TiB (Pnma): vary strain along [010] under uniaxial stress until the mean nearest-neighbour distance is 2.070 Å (tolerance 0.001 Å). Calculated with PBEsol using VASP 6.6.1. Runs are available only at -1.5, -1, -0.5 and 0 %.

Initial setting -0.5 %, result 2.065 Å. The result is too low, and stretching a crystal usually moves its atoms apart. That points to 0 %, which was run next and gives 2.070 Å. The result is close enough to 2.070 Å. Search ends.